We seek, among 15 crystals of four elements, a crystal whose band gap is 4.0 eV, to within 0.2 eV. Candidates are calculated one after another with HSE06 in VASP 6.6.1. The crystal structures had been relaxed beforehand with a different method, r2SCAN.

We know the mean atomic mass of all candidates beforehand. It is given in the table.

| candidate | mean atomic mass (u) |
|---|---|
| LaCuSO (P4/nmm) | 62.63 |
| Ba2TiPbO6 (Fm-3m) | 62.57 |
| Al3GaIn2P6 (P3m1) | 47.18 |
| AlIn3Sb2P2 (Amm2) | 84.61 |
| MgCdPb2O4 (P4mm) | 76.89 |
| Sc3Al3Ga2N8 (Pm) | 29.21 |
| BeAg2SnS4 (I-42m) | 58.96 |
| In2GeTe2S2 (Imm2) | 88.80 |
| MgSiSbAs (I2_12_12_1) | 62.27 |
| LiHf2AlO6 (Pmm2) | 48.69 |
| HfPt2SnS8 (C2/c) | 78.65 |
| Sc6AlInN8 (P2) | 32.72 |
| Zn2AlAgS4 (I-42m) | 49.23 |
| Ag2HgSnTe4 (Amm2) | 130.68 |
| AlGaIn4Sb6 (Pm) | 107.21 |

Among crystals of four elements, a higher mean atomic mass has in earlier results mostly gone together with a smaller band gap. The search draws on this tendency.

The first candidate is AlGaIn4Sb6. Its band gap comes out as 0.5 eV.

Too low a result points to a crystal with a lower mean atomic mass. The choice is Sc6AlInN8, with 32.72 u. It yields 1.8 eV.

The value lies below the target. A lower mean atomic mass is called for, and Sc3Al3Ga2N8, at 29.21 u, gives 4.1 eV.

This meets the target of 4.0 eV within the tolerance. The crystal sought has been found after three runs.